**What biaxial strain in the (001) plane brings Nb (bcc) to the wanted density**

Problem: find the biaxial strain in the (001) plane for which the density of Nb (bcc) is 8.491 g/cm³, within 0.010 g/cm³. Method: calculations with r2SCAN, carried out in VASP. Calculations can only be carried out at the following settings: -1, 0, +1 and +2 %.

We start at -1 %. The result is 8.637 g/cm³. The value so far is too high. Since stretching a crystal usually lowers its density, the next setting to try is 0 %, which gives 8.560 g/cm³.

The linear estimate from the last two runs is about +0.9 %. The closest setting we can use is +1 %, and there the result is 8.485 g/cm³. The search is therefore complete after three runs, with the result within the tolerance.